At what strain along [100] under uniaxial stress does the transverse strain of Hf6CN5 (C2/m) equal 0.31 % to within 0.03 %? This is determined by r2SCAN calculations in VASP 6.6.1. Only the settings -1.6, -0.8, +0.8 and +1.6 % can be computed.

A first calculation at +1.6 % returns -0.29 %. The setting +0.8 % is chosen next, since the value so far is too low and a crystal that is stretched in one direction usually shrinks across it. The calculation at +0.8 % gives -0.15 %. From the last two runs a linear estimate gives about -1.83 %, so the next run is at -1.6 %, the nearest setting to it. It returns 0.31 %. The deviation from 0.31 % is within the tolerance. The search is complete after three runs.